We want a crystal with a bulk modulus of 254.2 GPa, to within 10.0 GPa, from a list of 8 crystals of space group Pmmm. The calculations, with PBEsol in CP2K, go one candidate at a time.

For each of the candidates, the formation energy is known from previous calculations:

| candidate | formation energy (eV/atom) |
|---|---|
| Pb4Te3Se | -0.49 |
| Pb4Te2SeS | -0.48 |
| Pb4SeS3 | -0.60 |
| Pb4TeSeS2 | -0.52 |
| TaAlB4 | -0.36 |
| Ti2TaVSi4 | -0.48 |
| NbCoIrRu | -0.29 |
| TaCoIrRu | -0.38 |

Previous results for crystals of space group Pmmm point to a pattern. Those with a higher formation energy tend to have a higher bulk modulus, and this pattern steers the search.

The first candidate is Pb4Te3Se, whose bulk modulus comes out at 45.2 GPa. Too low, so we move to a higher formation energy. The choice is NbCoIrRu, whose formation energy is -0.29 eV/atom, and its result is 302.1 GPa. Joining the last two results with a straight line points to a formation energy near -0.33 eV/atom. The closest remaining candidate is TaAlB4, at -0.36 eV/atom, which yields 248.9 GPa. That result lies within the tolerance, which makes this crystal the one being sought. The search ends after three runs.